My aim was to find a crystal among 11 crystals that contain phosphorus with a density of 5.548 g/cm³, allowing a deviation of 0.200 g/cm³. Each candidate was calculated separately with PET-OMAD-S in UPET 0.3.1. Since the mean atomic mass was already available for all candidates, I collected it in this table.

| candidate | structure | mean atomic mass (u) |
|---|---|---|
| Ba2ZrHfP4 | P4mm | 83.53 |
| Nb2BiPS4 | P-3m1 | 69.25 |
| In3BP4 | R3m | 59.90 |
| Al3AsP2 | P3m1 | 36.30 |
| TiPN3 | Amm2 | 24.17 |
| Ga4As3P | P-43m | 66.83 |
| AlGaSbP | P222_1 | 62.36 |
| Nb6AlP | Pm-3 | 76.92 |
| MoP | WC type | 63.46 |
| BeGeP2 | P3m1 | 35.90 |
| In5Sb2P3 | I-4m2 | 91.05 |

I chose the next candidate based on earlier results for crystals that contain phosphorus, where a higher mean atomic mass usually comes with a higher density.

I began the search with Nb6AlP and obtained 7.826 g/cm³. Because the result was too high, I looked for a lower mean atomic mass and chose Al3AsP2 at 36.30 u. I got 2.838 g/cm³. I drew a straight line through my last two results, which reaches the target at a mean atomic mass of roughly 58.37 u. I therefore chose In3BP4, whose mean atomic mass is 59.90 u, and got 4.553 g/cm³. A straight line through the last two results puts the target at a mean atomic mass of about 73.59 u. Of the candidates left, Nb2BiPS4 (69.25 u) comes nearest, and it gave 5.904 g/cm³. The straight line through the two most recent results meets the target at a mean atomic mass of about 66.79 u. The nearest candidate still left was Ga4As3P (66.83 u), which gave 5.039 g/cm³. In the end, the search gave no crystal in the range I needed. My results and the search rule placed the wanted mean atomic mass between 66.83 u and 69.25 u, and none of the candidates still open to me has a value there. The nearest result I obtained belongs to Nb2BiPS4, with 5.904 g/cm³.